**Selecting among crystals of space group C2/c that contain oxygen a crystal with a chosen minimum direct gap**

Here we search 14 crystals of space group C2/c that contain oxygen for one with a minimum direct gap of 1.284 eV, accepting a deviation of 0.090 eV. The calculations, made one candidate at a time, use PBEsol in VASP 6.6.1. For each candidate, the formation energy is known from earlier calculations and is shown below.

| candidate | formation energy (eV/atom) |
|---|---|
| GaCuSi2O6 | −2.203 |
| KNaTiO3 | −2.524 |
| MgSe2O5 | −1.406 |
| AlAgW2O8 | −2.118 |
| Ba2HgO3 | −1.932 |
| Ce3ZrO8 | −3.523 |
| Cu2GeO2 | −0.735 |
| Al2Ge2O7 | −2.361 |
| Sr2ScTaO6 | −3.316 |
| NaZnBO3 | −1.954 |
| InCuSi2O6 | −2.082 |
| MnCrCdO4 | −1.654 |
| AlCuSi2O6 | −2.505 |
| Al2SiO5 | −3.003 |

To choose among the candidates, we can draw on earlier results for crystals of space group C2/c that contain oxygen. In these, crystals with a higher formation energy mostly have a smaller minimum direct gap. The first candidate is Sr2ScTaO6, with a calculated minimum direct gap of 3.421 eV. Because this is too high, the next run is for AlAgW2O8, a crystal with a higher formation energy (−2.118 eV/atom). It yields 1.881 eV. A linear estimate from the last two results suggests a formation energy of roughly −1.654 eV/atom. Among those left, MnCrCdO4 is the nearest, at −1.654 eV/atom. Its result is 0.606 eV. Assuming a straight line through the two most recent points, the target should correspond to a formation energy of about −1.901 eV/atom. We therefore calculate Ba2HgO3, whose formation energy of −1.932 eV/atom is closest, and obtain 1.313 eV. Its value matches the target of 1.284 eV within the tolerance, so this crystal is the one we sought.